For ZnCd2S3 (C2), the biaxial strain in the (001) plane is varied until the volume per atom is within 0.03 Å³ of 23.29 Å³. The runs use PET-OMat-S+D3(BJ) in UPET 0.3.1. The available settings are limited to -1, 0, +1 and +2 %.

A first run at 0 % yields 23.11 Å³. The next run uses +1 % and gives 23.29 Å³. It was chosen because the value so far is too low and stretching a crystal usually gives it more volume. This is within the tolerance, and the search ends here.